The search covers 12 crystals that contain indium and looks for a maximum atomic spin moment of 3.7 μB within 0.1 μB. Each candidate is calculated in turn with PBEsol in GPAW. All calculations use structures relaxed earlier with PBE. Each candidate's density of states near the Fermi level, as obtained in earlier calculations, is given here.

```
candidate	DOS within 0.2 eV of the Fermi level (states/eV per atom)
MnInNi2 (Heusler)	0.7
InCoO3 (P6_3/mmc)	0.6
MnInO3 (P6_3/mmc)	0.2
In2Fe3 (R-3m)	1.0
V6AlIn (Pm-3)	1.7
InCo2Cu (P3m1)	0.9
MnInPt (P6_3/mmc)	0.6
TiInAs2 (P3m1)	0.8
Mn6AlIn (Pm-3)	1.4
In2Co3 (R-3m)	1.2
InFeO3 (P6_3/mmc)	0.5
InCoAu2Sn (P3m1)	1.1
```

In earlier results on crystals that contain indium, densities of states near the Fermi level and maximum atomic spin moments mostly move in opposite directions, a higher density of states near the Fermi level going with a smaller maximum atomic spin moment. The search relies on this.

1. First, InCoAu2Sn is calculated. Its maximum atomic spin moment is 1.6 μB.
2. This is too low, so the next candidate has a lower density of states near the Fermi level: InFeO3, with 0.5 states/eV per atom. It gives 3.7 μB.

This crystal is the match, found after two runs.